Calculations with PBE in SIESTA are run on 9 crystals of space group P2_1/c, one after the other, until one has a formation energy of −2.9224 eV/atom within 0.1000 eV/atom. The volume per atom of each candidate is known from earlier calculations:

```
candidate  volume per atom (Å³)
BaSnO2                   20.445
HgSb4                    33.706
ZnSb4                    30.831
HfNbO4                   12.432
CdSb4                    34.163
YNbO4                    13.382
ZrHfSe4                  25.684
PbS2O5                   15.274
Sr2ZrHfO6                14.099
```

Earlier results for crystals of space group P2_1/c show that those with a larger volume per atom mostly have a higher formation energy. This guides the choice. A first calculation on HgSb4 gives 0.0354 eV/atom. The result exceeds the target. We move to PbS2O5, with a smaller volume per atom of 15.274 Å³, and get −1.0903 eV/atom. This is too high. A crystal with a smaller volume per atom is next: HfNbO4, with 12.432 Å³. It gives −2.9839 eV/atom. This crystal is the one that was looked for.